Our task is to find, among 13 crystals of space group I-42d, a crystal with a band gap of 2.25 eV, within 0.10 eV. Each candidate gets its own LDA calculation in SIESTA 5.4.2. The table below collects the volume per atom of each candidate, as earlier calculations give it.

| candidate | volume per atom (Å³) |
|---|---|
| AlAgSe2 | 23.6 |
| CdSiSb2 | 29.3 |
| GaAlN2 | 10.7 |
| NaAlS2 | 21.3 |
| MgZnO2 | 11.6 |
| AlAgS2 | 20.3 |
| CdSnP2 | 24.7 |
| Mg2TeS | 26.9 |
| GeSnSb2 | 25.6 |
| MgIn2Se4 | 25.1 |
| AlAgTe2 | 29.1 |
| Ga2SbP | 23.6 |
| MgCdS2 | 22.9 |

Among crystals of space group I-42d, a larger volume per atom mostly goes with a smaller band gap, judging by earlier results. That guides our choice here.

First up is NaAlS2. It comes out at 3.58 eV. Since we're above the target, we try AlAgTe2, with its larger volume per atom of 29.1 Å³. It gives 1.26 eV. A straight line through the last two results aims at a volume per atom near 25.8 Å³. So we run GeSnSb2, whose volume per atom of 25.6 Å³ is the closest left, and get 0.00 eV. Here GeSnSb2 pulls us away from the target, contrary to what volume per atom suggests. So volume per atom is not all that matters, and we continue. Since we're below the target, we try MgCdS2, with its smaller volume per atom of 22.9 Å³. It gives 2.25 eV. We hit the target with MgCdS2, at 2.25 eV, after four runs.